**Screening crystals of space group Cm that contain oxygen for a target effective electron mass**

The task is to find, among 12 crystals of space group Cm that contain oxygen, one with an effective electron mass of 0.798 mₑ to within 0.030 mₑ. I run PBEsol in the unnamed code for one candidate after another. I list below the known band gap of the candidates, as obtained in earlier calculations.

| candidate | band gap (eV) |
|---|---|
| MgZn4S2O3 | 0.80 |
| ZnSiO3 | 1.06 |
| Sc2GaInSiO8 | 2.93 |
| WSnO5 | 2.08 |
| Ba2CuAgO3 | 1.58 |
| NbGa2SbO8 | 2.47 |
| Zn3SnO4 | 0.75 |
| In4Te5O | 0.51 |
| Y3AlO6 | 3.47 |
| NbIn2SbO8 | 1.88 |
| NbAl2SbO8 | 2.94 |
| MgZn3CdO5 | 0.66 |

I choose the next candidate using a trend seen earlier for crystals of space group Cm that contain oxygen: where the band gap is larger, the effective electron mass is mostly larger as well.

The search begins with In4Te5O. Its effective electron mass is 0.131 mₑ. Too low, so I move to a larger band gap and pick WSnO5 (2.08 eV). The result is 1.649 mₑ. A linear estimate from the last two results gives a band gap of roughly 1.20 eV. The closest remaining candidate is ZnSiO3 (1.06 eV), which yields 0.312 mₑ. From the last two results, a linear estimate puts the target at a band gap of about 1.43 eV. Among the remaining crystals, Ba2CuAgO3 is closest with 1.58 eV. It gives 0.783 mₑ. This is the crystal I was looking for, so the search ends here.